This section looks among 11 crystals that contain tantalum for one whose Young's modulus lies within 9.00 GPa of 416.48 GPa. Each candidate was calculated in turn with PET-OMAD-S in UPET 0.3.1.

Earlier calculations provide the following values of the formation energy for the candidates.

```json
[
  {"candidate": "Ta5SbAs3", "structure": "Cm", "formation energy (eV/atom)": -0.470},
  {"candidate": "Ta2Be", "structure": "I4/mcm", "formation energy (eV/atom)": -0.153},
  {"candidate": "Ta2NbCN2", "structure": "P-6m2", "formation energy (eV/atom)": -1.022},
  {"candidate": "TaNb3C4", "structure": "P-6m2", "formation energy (eV/atom)": -0.432},
  {"candidate": "TaNbC2", "structure": "R-3m", "formation energy (eV/atom)": -0.664},
  {"candidate": "TiTa2NbRu4", "structure": "Cmmm", "formation energy (eV/atom)": -0.384},
  {"candidate": "Ta3WC4", "structure": "Pm-3m", "formation energy (eV/atom)": -0.456},
  {"candidate": "Zr2Ta2CN", "structure": "P3m1", "formation energy (eV/atom)": -0.916},
  {"candidate": "Ta2NbN3", "structure": "P-6", "formation energy (eV/atom)": -1.312},
  {"candidate": "HfTa3C4", "structure": "P4/mmm", "formation energy (eV/atom)": -0.789},
  {"candidate": "ZrTaV2N4", "structure": "R-3m", "formation energy (eV/atom)": -1.315}
]
```

In earlier results for crystals that contain tantalum, those with a higher formation energy mostly had a lower Young's modulus. I relied on this when choosing the next candidate. I began with TaNbC2, which gave 369.72 GPa. This is too low, so I turned to a crystal with a lower formation energy: Zr2Ta2CN, whose formation energy is -0.916 eV/atom. It gave 207.29 GPa. Against expectation, Zr2Ta2CN moved the value away from the target, and the formation energy is therefore not the whole story. As the result was below the target, the next candidate needed a lower formation energy. Ta2NbN3, with -1.312 eV/atom, gave 420.25 GPa. That places the crystal within the tolerance, and the search among the candidates ended there.